This search finds the pressure for which the mean nearest-neighbour distance of Ti2SnPbO6 (P4/mmm) equals 2.126 Å within 0.001 Å. Calculations: PBE, VASP. We can only run the calculations at 0, 1.5, 3 and 4.5 GPa.

A first calculation at 0 GPa returns 2.137 Å. The current value is too high, and pressure usually brings the atoms closer together. We therefore try 1.5 GPa and get 2.131 Å. A straight line through the last two points gives about 2.7 GPa. The nearest available setting is 3 GPa. It yields 2.126 Å. This is within the tolerance, so the search ends.